## Search over biaxial strain in the (11-20) plane for the maximum zone-centre phonon frequency without LO shift of WN (WC type)

Target: maximum zone-centre phonon frequency without LO shift of 511.06 cm⁻¹ for WN (WC type), within 1.00 cm⁻¹. Setting to vary: biaxial strain in the (11-20) plane. Calculations with PBEsol in VASP 6.6.1. The available settings are -1.5, -1, -0.5 and 0 %. Nothing in between can be run.

Initial setting 0 %. Got 483.29 cm⁻¹. The value from the first run was too low. That run was already at an end of the available settings. So the search moves to the one side left. Next is −1 %, with 502.14 cm⁻¹.

From a straight line through the last two results: about −1.47 %. Nearest setting, −1.5 %, gives 511.36 cm⁻¹. The result is within the tolerance. The search is finished after three runs.